### Density of CuScO2 (R-3m) and the biaxial strain in the (0001) plane required for a given value

At what biaxial strain in the (0001) plane does the density of CuScO2 (R-3m) reach 4.46 g/cm³, within 0.01 g/cm³? Calculations with r2SCAN in VASP are used to answer this. Runs can be performed only at 0, +1.5, +3 and +4.5 %.

A first run at +4.5 % gives 4.27 g/cm³. Given that stretching a crystal usually lowers its density, a value that is too low points towards +3 %. The run at that setting gives 4.36 g/cm³. A linear estimate from the last two results places the target near +1.3 %. The closest setting that can be used is +1.5 %, which yields 4.45 g/cm³. This falls within the tolerance of the target, so the search ends.

The following table gives every run, in the sequence in which it was performed.

| strain (%) | density (g/cm³) |
|---|---|
| 4.5 | 4.27 |
| 3 | 4.36 |
| 1.5 | 4.45 |